# Screening of crystals of space group Cmmm for a target Young's modulus

Among 14 crystals of space group Cmmm, one with a Young's modulus of 196.16 GPa, within 10.00 GPa, was sought. The Young's modulus was calculated for one candidate at a time with MACE at the MACE-MPA-0 level. Values of volume per atom from earlier calculations are collected below for all candidates.

| candidate | volume per atom (Å³) |
|---|---|
| CaLiCu4 | 16.1 |
| Fe2NiPt | 12.9 |
| Al3Cu | 15.0 |
| Si2GeSnO8 | 9.5 |
| Mn3Zn2Au | 14.7 |
| NbFeO4 | 11.5 |
| NbVS4 | 19.0 |
| HfTaNb2C4 | 11.6 |
| Hf3WO8 | 12.7 |
| Co3RuSi8 | 13.5 |
| ZrHfCo4Si4 | 13.5 |
| TiNb3O8 | 11.9 |
| GePbO4 | 12.1 |
| Mg7ZnSe8 | 20.7 |

In earlier results for crystals of space group Cmmm, candidates with a larger volume per atom mostly showed a lower Young's modulus. The search is directed accordingly.

1. The calculations began with Co3RuSi8, whose Young's modulus came out as 99.69 GPa.
2. A result below the target was obtained, so NbFeO4 was selected, having a smaller volume per atom of 11.5 Å³. The calculation gave 225.03 GPa.
3. A result above the target was obtained, so GePbO4 was selected, having a larger volume per atom of 12.1 Å³. The calculation gave 195.94 GPa.

The target of 196.16 GPa is thus met within the tolerance, and the search is concluded after three runs.